Which of 8 crystals of space group Pmn2_1 that contain oxygen has a static permittivity of 6.04, within 0.20? To answer this, we calculate the static permittivity with r2SCAN in the unnamed plane-wave code, one candidate at a time.

Each candidate's minimum direct gap has been calculated before, and the values are summarised below.

```
candidate  minimum direct gap (eV)
Li3TaO4                        6.2
YHO2                           5.6
GaHO2                          4.1
InHO2                          2.5
Li3VO4                         4.5
Li3PO4                         6.9
LuHO2                          5.0
AlHO2                          6.9
```

The choice is guided by earlier results for crystals of space group Pmn2_1 that contain oxygen. In these, a larger minimum direct gap mostly comes with a lower static permittivity. We begin with Li3VO4. Its static permittivity comes out as 6.51. Too high. LuHO2, with a larger minimum direct gap of 5.0 eV, comes next. It yields 11.63. The rule of thumb does not hold for LuHO2, whose result lies further from the target. Clearly more than the minimum direct gap counts here, and we continue. With the last result too high, Li3PO4 is chosen next for its larger minimum direct gap of 6.9 eV. Its calculation gives 5.33. Below the target: a smaller minimum direct gap is needed, and Li3TaO4, at 6.2 eV, gives 6.13. Since the result lies within the tolerance of the target, this is the crystal we were searching for.